The aim is to identify, among 15 crystals that contain aluminium, a crystal whose effective hole mass is 1.5 mₑ within 0.1 mₑ. Candidates are calculated sequentially with revPBE, using GPAW 26.7.0. Structural relaxation preceded the calculations and was carried out with PBEsol. The table below lists the minimum direct gap of each candidate, taken from earlier calculations.

| candidate | structure | minimum direct gap (eV) |
|---|---|---|
| AlGaSbP | Pmm2 | 0.5 |
| LaAlO3 | P3m1 | 2.8 |
| AlGaInP3 | P3m1 | 1.3 |
| AlGa2As3 | Imm2 | 1.1 |
| AlGa4InN6 | P3m1 | 1.1 |
| Al2GaInO6 | Cm | 3.1 |
| AlGa5As3P3 | Pmm2 | 1.5 |
| Al3AsP2 | P3m1 | 2.5 |
| LuYAl2O6 | P-3m1 | 4.1 |
| AlBiO3 | R3m | 3.0 |
| Al3As2P | Imm2 | 1.6 |
| Al2GaIn3N6 | Cm | 0.8 |
| Al3Ga2AsP4 | Cm | 2.0 |
| AlGa2SbP2 | Imm2 | 0.9 |
| Al6Sb2AsP3 | Pm | 0.8 |

The selection relies on a trend seen in earlier results for crystals that contain aluminium: a larger minimum direct gap mostly accompanies a larger effective hole mass.

The first candidate is Al6Sb2AsP3, with a calculated effective hole mass of 0.3 mₑ. The result is too low. The next candidate therefore has a larger minimum direct gap: Al3Ga2AsP4, at 2.0 eV, which gives 0.3 mₑ. This is below the target, so a crystal with a larger minimum direct gap is taken next: Al2GaInO6, with a minimum direct gap of 3.1 eV. It gives 3.6 mₑ. The last two results, taken on a straight line, reach the target at a minimum direct gap of approximately 2.4 eV. The candidate closest to this value is Al3AsP2 (2.5 eV), for which the result is 0.3 mₑ. Joining the two latest results by a straight line gives a minimum direct gap of roughly 2.7 eV for the target. Among those left, LaAlO3, with 2.8 eV, lies nearest. Its result is 1.2 mₑ. A straight line through the last two results places the target at a minimum direct gap of about 2.9 eV. Of the remaining candidates, AlBiO3 comes closest, at 3.0 eV, and gives 1.4 mₑ. The result agrees with the target of 1.5 mₑ within the tolerance, and this crystal is therefore the one that was sought.